We sought the crystal among 12 crystals of the WC type whose minimum optical phonon frequency is 459.7 cm⁻¹, within 10.0 cm⁻¹. The minimum optical phonon frequency was calculated for one candidate at a time with SevenNet-l3i5 in SevenNet 0.13.0.

The following table reports, for each candidate, the mean nearest-neighbour distance obtained in earlier calculations.

| candidate | mean nearest-neighbour distance (Å) |
|---|---|
| VN | 2.06 |
| NbP | 2.55 |
| MoN | 2.19 |
| CoRh | 2.57 |
| CuRu | 2.66 |
| NbN | 2.25 |
| MoC | 2.20 |
| RuSi | 2.47 |
| AgMo | 2.78 |
| LiRh | 2.68 |
| CrN | 2.02 |
| TaN | 2.24 |

The search is guided by a trend seen in earlier results for crystals of the WC type. In these, a larger mean nearest-neighbour distance is mostly accompanied by a lower minimum optical phonon frequency. The first candidate was CuRu, with a minimum optical phonon frequency of 83.5 cm⁻¹. To raise the result, the next candidate needed a smaller mean nearest-neighbour distance. VN, with 2.06 Å, gave 457.4 cm⁻¹. It is therefore the crystal that was looked for. The search required two runs.